Target: a volume per atom of 16.558 Å³, within 0.400 Å³, among 10 crystals that contain lithium. Candidates are computed in turn with PBE in VASP. Below, the mean atomic mass of each candidate, known in advance.

```
candidate,structure,mean atomic mass (u)
Li8SnO6,R-3,18.0
Li2S,P6_3/mmc,15.3
Li5HfP3,C2/c,34.0
CsLiTa2O6,Pmm2,59.8
Li3In2,R-3m,50.1
Li2Nd3Fe6,Im-3m,71.1
CaLi3MnAs3,R-3,42.6
LiAlF4,R-3m,18.3
CaLi4HgSn2,R-3m,63.2
Li3Ag,Fm-3m,32.2
```

For crystals that contain lithium, earlier results suggest that the volume per atom is mostly larger where the mean atomic mass is higher, so the choice follows the mean atomic mass.

First up is CsLiTa2O6, at 19.483 Å³. This is too high. The next candidate should have a lower mean atomic mass. CaLi3MnAs3, at 42.6 u, gives 20.077 Å³. CaLi3MnAs3 breaks the rule of thumb and moves away from the target. Since mean atomic mass is not all that counts, the search goes on. To come down, the next choice is Li3Ag, whose mean atomic mass of 32.2 u is lower. It gives 16.742 Å³. The result meets the target of 16.558 Å³, which ends the search with this crystal.